# Locating the strain along [0001] under uniaxial stress at which NbVBC (R3m) reaches the wanted volume per atom

This search fixes the strain along [0001] under uniaxial stress for which NbVBC (R3m) reaches a volume per atom of 10.732 Å³, give or take 0.008 Å³. Calculations: PET-MAD-S 1.6, UPET. The only settings we can calculate are 0, +1, +2 and +3 %.

First run at 0 %: 10.633 Å³. The current value is too low. Because stretching a crystal usually gives it more volume, the search continues with +1 % and gets 10.683 Å³. From the last two runs a straight line gives roughly +2.0 %. We take +2 % as the nearest setting. Result: 10.733 Å³. This meets the target of 10.732 Å³, so no further runs are needed.

Here are the runs from this entry, in the order they ran.

\begin{tabular}{lr}
\hline
strain (\%) & volume per atom (Å³) \\
\hline
0 & 10.633 \\
1 & 10.683 \\
2 & 10.733 \\
\hline
\end{tabular}